## Finding the biaxial strain in the (001) plane that gives LaMg (CsCl type) a set mean nearest-neighbour distance

Goal: a mean nearest-neighbour distance of 3.353 Å ± 0.001 Å for LaMg (CsCl type), by varying the biaxial strain in the (001) plane. Calculations: PBE+D3(BJ), GPAW 26.7.0. The available settings are -3, -2, -1 and 0 %, and no others.

First, at 0 %, the result is 3.375 Å. Stretching a crystal usually moves its atoms apart. With the value too high, the search moves to -1 %, which gives 3.366 Å. A linear estimate puts the target at about -2.4 %, so -2 % is next and gives 3.359 Å. Drawing a straight line through the last two results gives roughly -2.9 %. The closest setting, -3 %, yields 3.353 Å. The result is close enough to 3.353 Å, so the search is complete after four runs.